## Which biaxial strain in the (11-20) plane yields the wanted in-plane stress in Al5Ga3As8 (P3m1)

Which biaxial strain in the (11-20) plane gives Al5Ga3As8 (P3m1) an in-plane stress of 3.100 GPa? A deviation of up to 0.300 GPa is accepted. The in-plane stress is calculated with PET-MAD-S 1.6 in UPET. Only -2.4, -1.2, +1.2 and +2.4 % are open to calculation.

The first run, at -2.4 %, gives -3.615 GPa.

Current value: too low. Because more stretching needs more tensile stress, we move to -1.2 %. Result: -1.765 GPa.

A straight line through the last two results points to +2.0 %. The nearest setting we can use is +2.4 %. It gives 3.304 GPa.

This is within the tolerance. The search ends.